The objective was a lattice parameter b of 3.92 Å (tolerance 0.01 Å) for Ti4IrW3Si8 (Pm), adjusted through the pressure. Runs were done in VASP with PBEsol. Runs were restricted to 0, 4, 8 and 12 GPa.

The first run, at 0 GPa, gave 3.97 Å. Because pressure usually shortens the lattice parameters, and because the value so far was too high, the search continued with 8 GPa. This run gave 3.92 Å. The tolerance was met, and the search ended here.